### Finding a target band gap among crystals that contain lithium

The aim is to find, among 9 crystals that contain lithium, one with a band gap of 1.777 eV, within 0.300 eV. Candidates are calculated one by one with PBE+D3(BJ) in CP2K 2026.2. The table below lists the mean atomic mass already known for each candidate.

| candidate | structure | mean atomic mass (u) |
|---|---|---|
| Li2InSb | P4/mmm | 62.62 |
| Ca2LiIn | Heusler | 50.48 |
| LiF | rock salt | 12.97 |
| LiH4C3N3O4 | P-1 | 10.20 |
| LiIO4 | I4_1/a | 32.97 |
| Li2Se | antifluorite | 30.95 |
| LiGaO2 | R-3m | 27.17 |
| Li2ClF | P4/mmm | 17.08 |
| Na2LiF3 | Immm | 18.32 |

Among crystals that contain lithium, a higher mean atomic mass mostly goes with a smaller band gap, according to earlier results. The search uses this. Starting with Na2LiF3 gives a band gap of 6.682 eV. The value is above the target, so Ca2LiIn comes next. Its mean atomic mass, 50.48 u, is higher, and its result is 0.000 eV. Too low. The next choice is LiIO4, whose mean atomic mass is lower at 32.97 u. It yields 1.067 eV. The value is below the target, so Li2Se comes next. Its mean atomic mass, 30.95 u, is lower, and its result is 3.236 eV. Outcome: none. Interval for the mean atomic mass, from the results and the search rule: 30.95 u to 32.97 u. Untried candidates in that interval: none. Closest result: LiIO4, 1.067 eV.